For BC2N (P222_1), the strain along [001] under uniaxial stress that brings the minimum direct gap to 1.99 eV within 0.01 eV was sought through calculations with LDA in GPAW. Only the values -1, 0, +1 and +2 % can be sampled in the calculations.

The first run, at 0 %, gave 2.10 eV. As the value was too high and the direction of change was not yet known, a second run was made at +2 %. It gave 2.23 eV. A straight line through the last two runs reaches the target at about -1.7 %. The nearest available setting, -1 %, gave 1.99 eV. The target of 1.99 eV was thus met within the tolerance, and no further runs were made.